# A target elastic constant C33 among crystals of space group R3m

Using UPET with PET-OMAD-S, elastic constant C33 is calculated candidate by candidate to find which of 9 crystals of space group R3m reaches 339 GPa within 10 GPa.

From earlier calculations, the volume per atom of every candidate is already known and is given in the following table.

```
candidate   volume per atom (Å³)
Li2CdGe2Sn                  20.8
CaZrPN                      16.4
NbVSiC                      12.6
SiSn9                       33.2
Si5Pb3                      26.8
ZnGa4As4S                   22.1
Rb2IBrO6                    18.1
Al5In2P7                    21.8
HfVWC2                      11.8
```

For crystals of space group R3m, earlier results show that a larger volume per atom mostly goes with a lower elastic constant C33. This trend guides the choice of the next candidate. The calculation for Li2CdGe2Sn comes first and returns 73 GPa. A smaller volume per atom is needed, and HfVWC2 (11.8 Å³) is calculated next, returning 421 GPa. A straight line through the last two results puts the target at a volume per atom of about 13.9 Å³. Closest among those left is NbVSiC (12.6 Å³), which gives 335 GPa. Since this agrees with the target of 339 GPa, the search ends with this crystal.